We look for a crystal among 11 crystals of space group R3m with a density of 4.3 g/cm³, to within 0.2 g/cm³. Each candidate is calculated separately, using r2SCAN in VASP 6.6.1. To guide the choice, here is the mean atomic mass of every candidate, known before the search.

```
candidate     mean atomic mass (u)
In2PN                        68.66
Hf5AlSiC3                    98.36
LiCNO                        12.24
Si4Pb                        63.91
Co2Ni2PtSi10                 47.41
TaNbSiC                      78.49
LuGe3H3O6                    37.84
BiSb6As                     126.81
ZnCuSe2                      71.72
Si4Ge4PbC                    62.21
ZnAl4As4S                    50.51
```

The search is guided by a trend seen in earlier results for crystals of space group R3m. Those with a higher mean atomic mass mostly also have a higher density.

1. The search begins with Co2Ni2PtSi10, whose density is 5.9 g/cm³.
2. The result is above the target. We move to a crystal with a lower mean atomic mass, LuGe3H3O6 at 37.84 u, and obtain 4.3 g/cm³.

This crystal therefore meets the target of 4.3 g/cm³, and the search is complete after two runs.